The task: find among 11 crystals of space group P3m1 that contain phosphorus one whose elastic constant C33 is 148.06 GPa, within 8.00 GPa. I worked through the candidates one at a time with PBEsol in the unnamed code. The table below lists the mean nearest-neighbour distance for every candidate, taken from earlier calculations.

```
candidate,mean nearest-neighbour distance (Å)
Ga3SbAsP,2.434
In6SbAs3P2,2.610
In2BP3,2.258
Al3SbAsP,2.448
AlGa2As2P,2.406
B3SbAsP,2.033
In3SbAsP,2.622
In6Sb3As2P,2.682
In6SbP5,2.568
AlGa3PN3,1.980
Al2In4As5P,2.519
```

For crystals of space group P3m1 that contain phosphorus, earlier results show a clear tendency: a larger mean nearest-neighbour distance mostly comes with a lower elastic constant C33. I let this guide the choice.

I started with In6SbP5, which gives 119.18 GPa.

The result is below the target, so I picked Al3SbAsP, whose mean nearest-neighbour distance is smaller at 2.448 Å. It gives 134.98 GPa.

A linear estimate points to a mean nearest-neighbour distance of roughly 2.349 Å. Among the remaining crystals, AlGa2As2P is closest at 2.406 Å, and its result is 151.12 GPa.

This crystal fits the target of 148.06 GPa, and I stopped there after three runs.